Tuning the volume per atom of InSe (R3m) by strain along [0001] under uniaxial stress

Runs with PET-OMat-S+D3(BJ) in UPET determine at which strain along [0001] under uniaxial stress the volume per atom of InSe (R3m) comes to 29.502 Å³, within 0.030 Å³. Runs are possible only at the following settings: 0, +1, +2 and +3 %.

A first run at 0 % yields 29.301 Å³. So far the result is too low, and because stretching a crystal usually gives it more volume, the search moves to +1 %: 29.511 Å³.

The result is within the tolerance, and the search stops. By interpolation, exactly 29.502 Å³ corresponds to about +0.96 %.